For Te (Pm-3m), the share of Te replaced by Se is varied until the density reaches 6.42 g/cm³ within 0.04 g/cm³. Each run is a PBEsol calculation in GPAW 26.7.0. The data set covers 0, 25, 50, 75 and 100 % and no intermediate settings.

The search opens with a run at 100 %, which gives 6.08 g/cm³.
A first run at the edge of the range gave a value that was too low. Because settings remain on one side only, 50 % is tried next. It gives 6.44 g/cm³.
That result is close enough to 6.42 g/cm³, and the search stops after two runs.
Between the runs, an interpolation places exactly 6.42 g/cm³ at about 52.8 %.